Using PBE in SIESTA 5.4.2, candidates from 10 films with (110) faces that contain palladium are calculated one after another until one has a net spin moment per atom of 2.3 μB, within 0.1 μB. The geometries come from an earlier relaxation with PBEsol. For each candidate, the density of states near the Fermi level from earlier calculations is as follows.

```
candidate      crystal structure                    film  DOS within 0.2 eV of the Fermi level (states/eV per atom)
Fe3Pd(110)                 Fm-3m                   4.1 Å                                                        0.9
Ni6PdPt(110)                   –  8 Å, Pt at the surface                                                        1.7
MnCrNiPd(110)                  –  8 Å, Cr at the surface                                                        1.1
Co3Pd(110)                  Pmmm                   4.1 Å                                                        1.1
NiAuPd2(110)                   –  8 Å, Au at the surface                                                        1.3
MnCoNiPd(110)               Pmm2                   6.3 Å                                                        0.9
VMnNiPd(110)                   –   8 Å, V at the surface                                                        1.1
CoNiPd2(110)                   –  8 Å, Co at the surface                                                        1.6
CoNiPdPt(110)               P4mm                   7.5 Å                                                        1.3
Ni3Pd(110)                     –  8 Å, Pd at the surface                                                        1.7
```

Earlier results for films with (110) faces that contain palladium show that those with a higher density of states near the Fermi level mostly have a smaller net spin moment per atom. This guides the choice here. NiAuPd2(110) is run first and yields 0.3 μB. That is too low, so a crystal with a lower density of states near the Fermi level is next: Fe3Pd(110), at 0.9 states/eV per atom. It gives 2.3 μB. This is the crystal that was sought, and the search ends.